# Searching crystals of space group R3m for a chosen formation energy

Using r2SCAN+D3(BJ)-ATM in the unnamed code, we calculate the formation energy of 10 crystals of space group R3m one at a time until one reaches -0.5149 eV/atom, within 0.0800 eV/atom.

We start from the mean atomic mass of the candidates, which is known and listed here.

| candidate | mean atomic mass (u) |
|---|---|
| GaIn4P5 | 68 |
| Al2InBSb4 | 83 |
| ZnAlPS | 39 |
| Zn3CdSiSnO8 | 42 |
| Zr2AuIrSn2 | 135 |
| ZrTi2Ta2Si5 | 69 |
| Ga2SbP | 73 |
| KLiNb2O6 | 33 |
| MoTeSe | 101 |
| ZnAlInO4 | 39 |

The choice of candidates is guided by earlier results for crystals of space group R3m, in which a higher mean atomic mass usually came with a higher formation energy.

We begin with ZnAlInO4, for which the calculation gives -2.3136 eV/atom. Since the value is too low, we move to a crystal with a higher mean atomic mass, namely MoTeSe at 101 u. Its result is -0.5049 eV/atom. That crystal meets the target within the tolerance, so the search concludes here, having taken two runs.